Among 11 films with (11-20) faces that contain selenium, I searched for one with a surface energy within 0.009 J/m² of 0.304 J/m², calculating the candidates one at a time with SevenNet-0 in SevenNet. For each candidate, the mean nearest-neighbour distance is already known from earlier calculations. I collect these values in the following table.

```
candidate           crystal structure   film  mean nearest-neighbour distance (Å)
Pb2SeS(11-20)                    R-3m  4.3 Å                               2.7487
Ta2SeC(11-20)                   P-6m2  4.8 Å                               2.2543
MgHgTeSe(11-20)                   R3m  8.9 Å                               2.6664
NiSe(11-20)                       R3m  9.8 Å                               2.3358
MgZnSe2(11-20)                    R3m  4.1 Å                               2.4380
NaBiSeS(11-20)                    R3m  8.3 Å                               2.6847
ScInSe2(11-20)                    R3m  3.8 Å                               2.7292
Sn2Pb3Se3S2(11-20)               R-3m  8.6 Å                               2.7598
KIn2AgSe2(11-20)                P-3m1  4.1 Å                               2.7683
ZnCd4Te4Se(11-20)                 R3m  4.5 Å                               2.6784
Li3LaSeC(11-20)                  P3m1  4.0 Å                               2.2465
```

I relied on a trend seen in earlier results for films with (11-20) faces that contain selenium: where the mean nearest-neighbour distance is larger, the surface energy mostly falls.

A first run for Ta2SeC(11-20) gives 1.245 J/m². That is too high, so I turned next to a crystal with a larger mean nearest-neighbour distance: Sn2Pb3Se3S2(11-20), whose mean nearest-neighbour distance is 2.7598 Å. It gives 0.158 J/m². The linear estimate from the last two results is a mean nearest-neighbour distance of about 2.6919 Å. Among the remaining crystals, NaBiSeS(11-20) with 2.6847 Å is nearest, and its result is 0.300 J/m². This crystal meets the target of 0.304 J/m², and I ended the search here.